Finding a crystal with a chosen band gap among crystals of two elements

To find which of 8 crystals of two elements has a band gap of 1.478 eV within 0.200 eV, I calculated the band gap for one candidate at a time with SCAN0 in VASP. Before these calculations, the structures had been relaxed with a different method, r2SCAN.

The mean atomic mass of each candidate, known in advance, is listed here.

| candidate | structure | mean atomic mass (u) |
|---|---|---|
| CdS | zinc blende | 72.2 |
| GeO2 | rutile | 34.9 |
| HgSe | zinc blende | 139.8 |
| NaCl | rock salt | 29.2 |
| NaBr | rock salt | 51.4 |
| AlN | wurtzite | 20.5 |
| GaN | wurtzite | 41.9 |
| Si7Ge | Amm2 | 33.7 |

Looking at earlier results for crystals of two elements, the ones with a higher mean atomic mass mostly show a smaller band gap, so the mean atomic mass serves as a guide in the choice. For AlN, the first one tried, the band gap is 6.740 eV. The result is above the target, so I moved to a crystal with a higher mean atomic mass, namely CdS (72.2 u). That gives 2.983 eV. That is too high, so the next candidate should have a higher mean atomic mass: HgSe, with 139.8 u. It gives 0.447 eV. The search stops here with nothing found. Based on the runs so far and the rule used to pick candidates, the mean atomic mass of the crystal we are looking for has to be between 72.2 u and 139.8 u. Of the candidates not yet tried, none lands inside that window. For reference, the best we saw was 0.447 eV for HgSe.